The aim is a Fermi velocity of 3.18 ×10⁵ m/s (tolerance 0.03 ×10⁵ m/s) for VPd3 (I4/mmm), to be reached by varying the biaxial strain in the (001) plane. Calculations use revPBE in SIESTA. Before the calculations, each crystal structure was relaxed with PBEsol. Only the settings -2.4, -1.2, 0, +1.2 and +2.4 % are admissible for the calculations.

Starting from 0 %, the calculation gives 3.07 ×10⁵ m/s. With the result below the target and only one point available, a run at −2.4 % tests the direction. It returns 3.42 ×10⁵ m/s. A linear estimate from the last two points places the target near −0.8 %. We run the closest setting, −1.2 %, and obtain 3.19 ×10⁵ m/s. No further adjustment is required, as this result meets the tolerance.